## Electronic permittivity of crystals that contain nitrogen: search for a target value

The search looks among 9 crystals that contain nitrogen for one with an electronic permittivity of 6.3, within 0.1. Candidates are calculated one by one with r2SCAN+D3(BJ)-ATM in the unnamed plane-wave code. Structures used here come from an earlier relaxation with PBEsol.

For each candidate, the band gap is known from earlier calculations:

| candidate | band gap (eV) |
|---|---|
| Al2GaN3 (Cmc2_1) | 4.0 |
| GaN (wurtzite) | 2.3 |
| MgSiN2 (Pna2_1) | 4.7 |
| Si2GeN4 (Pm) | 4.2 |
| AlN (wurtzite) | 4.8 |
| Sc2InN3 (P2_1/m) | 1.6 |
| HfSi4GeN8 (Pm) | 3.4 |
| Ca2VN3 (C2/c) | 2.0 |
| HfNF (half-Heusler) | 4.4 |

The choice among crystals that contain nitrogen is guided by earlier results. Within crystals that contain nitrogen, a larger band gap mostly comes with a lower electronic permittivity. First, HfSi4GeN8 is calculated: 4.6. Since the value is below the target, Ca2VN3 is chosen for its smaller band gap of 2.0 eV. Its result is 6.4. The crystal matches the target of 6.3. The search ends after two runs.